The aim is to find the share of Zn replaced by Ag at which the lattice parameter c of LiZn3 (P6_3/mmc) reaches 4.38 Å, within 0.01 Å. This is determined by calculations with MACE-MPA-0 in MACE 0.3.16. Runs can be carried out at 0, 5.56, 8.33 and 16.67 % only.

An initial calculation at 16.67 % yields 4.45 Å. At the extreme setting used first, the computed value is too high. The remaining settings lie on a single side, and 8.33 % is taken next. It gives 4.42 Å. Moving in the same direction as before, the next run is made at 0 %. It gives 4.38 Å. This result is within the tolerance, and the search ends after three runs.